Here the candidates are 9 single layers that contain tellurium, and the target is an in-plane Young's modulus of 53.4 N/m within 1.0 N/m. We compute it with PET-OMat-S in UPET for one crystal at a time.

Previous calculations have already given the mean nearest-neighbour distance of all candidates, summarised below.

| candidate | mean nearest-neighbour distance (Å) |
|---|---|
| In2TeSe | 2.781 |
| Ga2TeSe | 2.539 |
| Al2TeSe | 2.575 |
| PtTe2 | 2.708 |
| YTeCl | 2.904 |
| ZrTe2 | 2.932 |
| WTeSe | 2.620 |
| SbTeCl | 2.924 |
| HfTeSe | 2.752 |

What we know from single layers that contain tellurium is that a larger mean nearest-neighbour distance tends to come with a lower in-plane Young's modulus. The choice of candidates follows from this.

The first calculation, for YTeCl, gives 31.9 N/m. The result is below target, so PtTe2, with a smaller mean nearest-neighbour distance of 2.708 Å, is next. It gives 53.1 N/m. We have found the crystal we were looking for, after two runs.